Search over biaxial strain in the (0001) plane for a chosen volume per atom of CuAg5Sn6 (P-3m1)

The volume per atom of CuAg5Sn6 (P-3m1) depends on the biaxial strain in the (0001) plane, and LDA runs in VASP are used to find where it reaches 21.05 Å³, within 0.02 Å³. Only the settings -1.5, -1, -0.5 and 0 % are supported for runs.

The first run, at −1.5 %, gives 20.68 Å³. −1 % is chosen next because the value is too low and stretching a crystal usually gives it more volume. The calculation returns 20.80 Å³. A straight line through the last two runs reaches the target at about +0.04 %. The nearest available setting is 0 %, which gives 21.06 Å³. The result matches the target 21.05 Å³ within the tolerance, so no further runs are needed.